Identification of a crystal with a specified density of states near the Fermi level among crystals of space group R32

The aim is to identify which of 8 crystals of space group R32 has a density of states near the Fermi level of 0.28 states/eV per atom, within 0.04 states/eV per atom. The density of states near the Fermi level is calculated for one candidate at a time with LDA in GPAW 26.7.0. The geometries were taken from an earlier relaxation with PBEsol. The mean atomic mass of each candidate is already known and is listed below.

| candidate | mean atomic mass (u) |
|---|---|
| Ta3Nb3Ge2 | 120.9 |
| Ta3Nb3Si2 | 109.7 |
| GaAu5 | 175.8 |
| Au5Sn | 183.9 |
| Ni3S2 | 48.0 |
| ZnAu5 | 175.0 |
| Ta3Nb3Pb2 | 154.5 |
| Ta3Nb3Sn2 | 132.4 |

For crystals of space group R32, earlier results indicate that the density of states near the Fermi level is mostly lower where the mean atomic mass is higher. The candidates are chosen on this basis. The search begins with Ta3Nb3Si2, giving 1.15 states/eV per atom. Since the value was above the target, Au5Sn was tried next, with a higher mean atomic mass of 183.9 u. The result was 0.26 states/eV per atom. The value falls within the tolerance, so the search was stopped at this crystal.